For Al3Rh (Cu3Au type), the aim is a surface energy of 0.775 J/m², within 0.005 J/m², and the thickness of a film with (111) faces needed for it is sought through calculations with PBEsol in Quantum ESPRESSO. Runs could be performed at 4.4, 8.9, 13.3 and 17.7 Å and at no other settings.

The search begins at 4.4 Å, which gives 1.017 J/m². With the first run placed at the extreme end of the range and its result too high, the search could only move in one direction. 8.9 Å was therefore tried next, giving 0.842 J/m². Further along, at 13.3 Å, the value becomes 0.773 J/m², the previous step having been too short. That result is within the tolerance, and no further runs were needed.

Listed below, in order of execution, are all the runs discussed so far.

```json
[
  {"thickness (Å)": 4.4, "surface energy (J/m²)": 1.017},
  {"thickness (Å)": 8.9, "surface energy (J/m²)": 0.842},
  {"thickness (Å)": 13.3, "surface energy (J/m²)": 0.773}
]
```